## Looking for the right formation energy among crystals that contain zinc

Out of 15 crystals that contain zinc, which one comes to a formation energy of -1.438 eV/atom, within 0.090 eV/atom? We check the candidates one after another with SevenNet-0 in SevenNet 0.13.0. We can start from earlier results, which give the following values of volume per atom for the candidates.

```
candidate          volume per atom (Å³)
Zn4TeSe3 (Cm)                    25.109
ZnO (rock salt)                  10.183
ZnSnN2 (Pna2_1)                  14.040
Zn2Al3GaO8 (Cm)                  10.306
MgZnSn2As4 (Ama2)                27.560
MgZnSi2O6 (R3)                    9.192
LaZnNi (P-62m)                   19.930
MgZn5Te6 (R3)                    30.374
MgZn3Cd2O6 (R3)                  13.822
ScZnGaO4 (R3m)                   11.683
EuZn2AsP (P3m1)                  21.030
ZnHgS2 (P3m1)                    23.502
Zn3HgO4 (P3m1)                   13.693
Mg4Zn3O7 (R-3m)                   9.878
Mg6ZnCd3O10 (Pm)                 10.916
```

Past results for crystals that contain zinc point the way, since a larger volume per atom in these crystals has mostly come with a higher formation energy.

The first candidate is ZnHgS2, with a formation energy of -0.431 eV/atom.

The result is above the target, so we turn to a crystal with a smaller volume per atom, namely ZnSnN2 (14.040 Å³), which gives -0.009 eV/atom.

ZnSnN2 breaks the rule of thumb. Its result lies further from the target, which shows that the volume per atom alone does not decide the outcome. Since the value exceeds the target, the next candidate should have a smaller volume per atom. I chose Mg4Zn3O7 (9.878 Å³) and obtained -2.134 eV/atom.

The linear estimate from the last two results is a volume per atom of about 11.241 Å³. That makes Mg6ZnCd3O10, with 10.916 Å³, the nearest remaining match, and it gives -2.040 eV/atom.

That falls short of the target, which points to a larger volume per atom. The choice is MgZn3Cd2O6, with a volume per atom of 13.822 Å³, and it comes out at -1.497 eV/atom.

So this is the crystal we set out to find, and it took five runs to get there.